### Finding the biaxial strain in the (001) plane that gives AlCo (CsCl type) the wanted mean nearest-neighbour distance

Problem: at which biaxial strain in the (001) plane does the mean nearest-neighbour distance of AlCo (CsCl type) reach 2.461 Å, to within 0.001 Å? We answer this with PBE calculations in Quantum ESPRESSO 7.5. Keep in mind that calculations are available only at -1, -0.5, 0, +0.5 and +1 %, so the answer has to be one of these settings.

The calculation at 0 % comes out at 2.470 Å. So far the result is too high. Recall that stretching a crystal usually moves its atoms apart. Following that, we try -0.5 % next and obtain 2.466 Å. Fitting a straight line to the last two results suggests -1.13 %. Rounding to the nearest available setting, we run -1 % and get 2.461 Å. The result lies within the tolerance, and we are done.